To find which of 14 crystals that contain zirconium has a maximum zone-centre phonon frequency without LO shift of 285.4 cm⁻¹ within 10.0 cm⁻¹, we run PET-MAD-S 1.6 calculations in UPET 0.3.1, one candidate at a time. The table below summarizes what earlier calculations give for the mean nearest-neighbour distance of each candidate.

```
candidate	mean nearest-neighbour distance (Å)
ZrNbGe4 (F222)	2.682
ZrTi3Si4 (P2_1/m)	2.499
Zr2Ge2PI (P4mm)	2.733
ScZr3Si4 (Imm2)	2.586
ZrHf3N4 (R-3m)	2.258
ZrNb3Si4 (Pm)	2.510
ScZrN2 (R-3m)	2.271
ZrCuPb2 (P4/nmm)	2.887
ZrTi3Si4 (Cc)	2.488
Zr4HfTi3Si8 (Pm)	2.537
Zr2TiPdSi4 (Pm)	2.508
Zr5Al2C3 (R-3m)	2.442
Zr3WSi4 (Pm)	2.540
ZrV5CN5 (P3m1)	2.065
```

Looking at earlier results for crystals that contain zirconium, a larger mean nearest-neighbour distance usually comes with a lower maximum zone-centre phonon frequency without LO shift. The search makes use of this.

1. Starting with ZrNb3Si4, the calculation gives 451.4 cm⁻¹.
2. Too high, so a larger mean nearest-neighbour distance is called for. The next choice is Zr2Ge2PI, at 2.733 Å, and it yields 263.3 cm⁻¹.
3. From a linear estimate based on the last two results, the target lies at a mean nearest-neighbour distance of about 2.707 Å. Among those left, ZrNbGe4 is nearest (2.682 Å) and gives 279.1 cm⁻¹.

This is the crystal we were looking for, so the search stops here.